Among 10 crystals that contain silicon, one is sought whose minimum direct gap lies within 0.200 eV of 3.580 eV. Candidates are calculated one after the other, using optB88-vdW in VASP. Below is the mean nearest-neighbour distance for every candidate. These values were calculated earlier.

| candidate | structure | mean nearest-neighbour distance (Å) |
|---|---|---|
| AlSiSe | R-3m | 2.43 |
| SiGeO4 | I-4 | 1.66 |
| GeSiC2 | R3m | 1.78 |
| Si3Ge | R3m | 2.38 |
| HfPtSi | half-Heusler | 2.64 |
| MgCu2SiSe2S2 | Fmm2 | 2.28 |
| Si3Ge | P-6m2 | 2.39 |
| AlSiS | R-3m | 2.34 |
| Ru4Si3Ge | R3 | 2.41 |
| HfSiO4 | I4_1/amd | 1.72 |

The choice is guided by earlier results for crystals that contain silicon. In these, a larger mean nearest-neighbour distance mostly comes with a smaller minimum direct gap. The first candidate is Ru4Si3Ge. Its minimum direct gap comes out at 0.274 eV. This is too low. A crystal with a smaller mean nearest-neighbour distance is next: HfSiO4, with 1.72 Å. It gives 5.745 eV. Too high. MgCu2SiSe2S2 is chosen next for its larger mean nearest-neighbour distance of 2.28 Å. The result is 1.088 eV. The result is below the target. The next candidate should have a smaller mean nearest-neighbour distance. GeSiC2, at 1.78 Å, gives 2.143 eV. Search closed without a match after four runs. The results so far and the search rule put the wanted mean nearest-neighbour distance between 1.72 Å and 1.78 Å. No untried candidate has a mean nearest-neighbour distance in that interval. The closest result was that of GeSiC2, at 2.143 eV.